The target is a density of states near the Fermi level of 0.136 states/eV per atom, with a tolerance of 0.010 states/eV per atom, and the candidates are 8 crystals with the rock-salt structure. Their density of states near the Fermi level is calculated individually with revPBE in GPAW. The structures used here are those obtained earlier by relaxation with PBE.

Known values of the mean atomic mass for the candidates are as follows.

| candidate | mean atomic mass (u) |
|---|---|
| FeO | 35.9 |
| LaBi | 173.9 |
| MnS | 43.5 |
| TiC | 29.9 |
| TiN | 30.9 |
| YBi | 148.9 |
| SnP | 74.8 |
| YSb | 105.3 |

Within crystals with the rock-salt structure, those with a higher mean atomic mass have in earlier results mostly shown a lower density of states near the Fermi level. The next candidate is chosen with this in mind. The first calculation, for SnP, yields a density of states near the Fermi level of 0.331 states/eV per atom. Too high a result calls for a higher mean atomic mass. The candidate YBi, at 148.9 u, gives 0.147 states/eV per atom. This is too high, so a crystal with a higher mean atomic mass is taken next: LaBi, with a mean atomic mass of 173.9 u. It gives 0.134 states/eV per atom. This is the crystal that was looked for, and the search stops here.